# Finding the pressure that gives AlGaIn2N4 (P3m1) a chosen lattice parameter c

At which pressure does the lattice parameter c of AlGaIn2N4 (P3m1) reach 10.9653 Å, within 0.0090 Å? Calculations with SevenNet-0+D3(BJ) in SevenNet answer this. Calculations are available only at the following settings: 0, 3, 6, 9 and 12 GPa.

At 0 GPa, the first calculation gives 11.0230 Å. The value so far is too high. Since pressure usually shortens the lattice parameters, the next setting should lie on the side this indicates, so we try 6 GPa. It gives 10.9215 Å. A linear estimate from the last two runs puts the target at about 3.4 GPa. The nearest setting we can use is 3 GPa, and it gives 10.9698 Å. With this, the target of 10.9653 Å is met within the tolerance, and the search is complete.